**Finding the strain along [111] under uniaxial stress that gives Be4GaRe (F-43m) a set mean nearest-neighbour distance**

VASP 6.6.1 calculations with PBEsol guide the search. The target is a mean nearest-neighbour distance of 2.259 Å for Be4GaRe (F-43m), within 0.001 Å. We vary the strain along [111] under uniaxial stress. We can run the calculation only at 0, +1, +2 and +3 %.

Run one uses 0 % and yields 2.272 Å.

The first run used a setting at one end of the range and gave a value that is too high. Only settings on one side remain. The next run therefore uses +2 %, which gives 2.259 Å. This meets the target of 2.259 Å. The search ends.